On the strain along [100] under uniaxial stress at which BaCu2O2 (I4_1/amd) attains a prescribed band gap

Calculations with VASP 6.6.1, using r2SCAN, are employed to determine the strain along [100] under uniaxial stress at which the band gap of BaCu2O2 (I4_1/amd) equals 1.612 eV to within 0.006 eV. Calculations are, however, available only at -1, 0, +1 and +2 %, so the answer must be drawn from these settings alone.

At 0 %, the calculation yields 1.653 eV. The result lies above the target, but one run cannot indicate the direction to move. A second run at −1 % gives 1.697 eV.

Taking the last two results to lie on a straight line gives an estimate of about +0.9 %, and the run is made at the nearest available setting, +1 %. It gives 1.612 eV. This agrees with the target of 1.612 eV to within the tolerance, and the search ends after three runs.